Pressure and the lattice parameter a of Co2SO (P-6m2)

Target: a lattice parameter a of 2.9821 Å ± 0.0020 Å for Co2SO (P-6m2), by adjusting the pressure. Calculations: PBEsol, Quantum ESPRESSO 7.5. Settings available for runs: 0, 2.5, 5 and 10 GPa. Intermediate values are not covered.

We start at 2.5 GPa and obtain 3.0165 Å. Pressure usually shortens the lattice parameters. With the value so far too high, the search continues at 5 GPa, which yields 3.0045 Å. A straight line through the last two runs reaches the target at about 9.7 GPa. The nearest available setting is 10 GPa, which gives 2.9823 Å. This matches the target of 2.9821 Å within tolerance. The search stops after three runs.